### Finding the biaxial strain in the (001) plane that gives Sr2ZrHfO6 (P4/mcc) a target mean nearest-neighbour distance

Calculations with PBE in Quantum ESPRESSO are used to find out at which biaxial strain in the (001) plane the mean nearest-neighbour distance of Sr2ZrHfO6 (P4/mcc) equals 2.205 Å, to within 0.001 Å. The set of settings for which runs can be carried out is fixed to -0.75, 0, +0.75 and +1.5 %.

The starting point is −0.75 %, and the result there is 2.195 Å.

A result that is too low can be corrected with a known relation, namely that stretching a crystal usually moves its atoms apart. Following it, the search continues at 0 %, which gives 2.201 Å.

From the last two runs, a linear estimate puts the target at about +0.50 %. The run is made at +0.75 %, the nearest available setting, and gives 2.205 Å.

That is close enough to the target of 2.205 Å, and the search stops after three runs.